Search over strain along [1-100] under uniaxial stress for the wanted volume per atom of SiO2 (P3_221)

The question for SiO2 (P3_221) is at which strain along [1-100] under uniaxial stress its volume per atom reaches 13.20 Å³, within 0.03 Å³. We are answering it with PBEsol calculations in VASP. The available settings are -3, -1.5, 0, +1.5 and +3 %, and nothing in between can be run.

Starting from 0 %, we get 12.90 Å³.

Our current value is too low, and stretching a crystal usually gives it more volume. That tells us which side to search, so the next setting was +1.5 %, giving 13.06 Å³.

From the last two points, a straight line hits the target at roughly +2.8 %. The closest setting on offer is +3 %, with a result of 13.20 Å³.

This meets the target of 13.20 Å³ within the tolerance, and the search is finished.

The runs above are summed up in the table that follows, in the order we ran them.

| strain (%) | volume per atom (Å³) |
|---|---|
| 0 | 12.90 |
| 1.5 | 13.06 |
| 3 | 13.20 |